The aim here is to find the biaxial strain in the (0001) plane at which the strain normal to the plane of CaAgAs (P-62m) reaches 1.05 % within 0.10 %, using PET-MAD-S 1.6 calculations in UPET 0.3.1. Runs are available at -1.6, -0.8, +0.8 and +1.6 % and at no other settings, which means the setting in question can only be one of these.

Starting at +1.6 %, the calculation gives -0.98 %. It is known that a crystal that is stretched in a plane usually gets thinner across it. With the current value too low, this pointed the search toward -0.8 %, and the run there gave 0.50 %. A straight line through the last two runs reaches the target at about -1.69 %, so the nearest available setting, -1.6 %, is taken next and gives 1.02 %. Since the value is within the tolerance, the search ends at this run, having used three runs in total.